LDA calculations in Quantum ESPRESSO 7.5, done one candidate at a time, are used to find which of 10 crystals that contain vanadium has a density of states near the Fermi level within 0.010 states/eV per atom of 0.659 states/eV per atom. For each candidate, the mean nearest-neighbour distance is available from earlier calculations:

```
candidate             mean nearest-neighbour distance (Å)
LiLaVAs2 (Pmmm)                                    2.6322
VRuSi (half-Heusler)                               2.4325
TiNbV2N4 (P3m1)                                    1.9697
Ti2Nb2VN5 (R3m)                                    2.0896
V2CoSe2S2 (Cm)                                     2.2877
Hf3VN4 (Imm2)                                      2.1553
VS (WC type)                                       2.3354
Nb2VN3 (P-6m2)                                     2.1342
ZrVSi2 (Pmmm)                                      2.6239
VWO4 (Cmmm)                                        1.9118
```

Among crystals that contain vanadium, a larger mean nearest-neighbour distance has mostly gone with a higher density of states near the Fermi level in earlier results. This guides which candidate to try next.

1. The first candidate is Hf3VN4, and its density of states near the Fermi level comes out as 0.407 states/eV per atom.
2. The result is too low. Going to a larger mean nearest-neighbour distance leads us to V2CoSe2S2 (mean nearest-neighbour distance 2.2877 Å), with a result of 0.661 states/eV per atom.

This matches the target of 0.659 states/eV per atom within the tolerance, so this crystal is the one we were looking for, found after two runs.